The question here concerns ReSnSe4 (P-3m1): for what pressure is its lattice parameter a equal to 3.6955 Å, within 0.0010 Å? I address it with rev-vdW-DF2, as implemented in VASP 6.6.1. Calculations are available only at the following settings: 0, 0.5, 1, 1.5 and 2 GPa.

The run at 0 GPa, with which I began, gives 3.6984 Å.

The value so far is too high. Since pressure usually shortens the lattice parameters, I move to 0.5 GPa, which gives 3.6916 Å. I have to conclude that none of the available settings is within the tolerance. The results for the neighbours 0 GPa and 0.5 GPa bracket the target of 3.6955 Å. Of these, 0 GPa comes closest, giving 3.6984 Å. A straight line through the two results would meet the target at roughly 0.21 GPa.